# Finding the thickness of a film with (11-20) faces at which ZnCdTe2 (P3m1) reaches a target band gap

At which thickness of a film with (11-20) faces the band gap of ZnCdTe2 (P3m1) comes to 2.7 eV, within 0.1 eV, is settled here by calculations with WC in SIESTA 5.4.2. Relaxed structures were taken from a prior step with PBE. Only the settings 4.5, 6.8, 9 and 11.3 Å were available for the runs.

A first run is made at 11.3 Å and gives 1.6 eV. Because the opening run already used the outermost setting and came out too low, the search could move in one direction only. The next run used 6.8 Å, with the result 2.1 eV. Although the last step moved toward the target, it fell short, and 4.5 Å is tried next, giving 2.7 eV. The tolerance is satisfied at this point, which concludes the search.